Reaching a set mean nearest-neighbour distance in Ni (fcc) by adjusting the biaxial strain in the (111) plane

For Ni (fcc), the biaxial strain in the (111) plane is varied until the mean nearest-neighbour distance reaches 2.45 Å within 0.01 Å. Each run is an MEAM calculation in LAMMPS. No values are stored for settings other than -1.5, -1, -0.5 and 0 %.

At 0 %, the starting run gives 2.49 Å. It is known that stretching a crystal usually moves its atoms apart. With the current value too high, the next setting is -1 %, and it gives 2.47 Å. Still short of the target, though in the right direction. Going on to -1.5 % gives 2.45 Å. With the target of 2.45 Å met within the tolerance, the search ends.